The distance to the site's neighbours of SiGe7 (R3) is to reach 2.6636 Å, within 0.0030 Å, by a suitable choice of share of Ge replaced by Sb. Calculations with PBEsol in GPAW find it. Only the settings 0, 3.57, 7.14 and 14.29 % can be used for runs.

Start at 14.29 %: the result is 2.6972 Å.

Too high already at the end setting: this leaves only the settings on one side. Trying 7.14 % next gives 2.6653 Å. The result meets the target 2.6636 Å within the tolerance, so no further run is needed.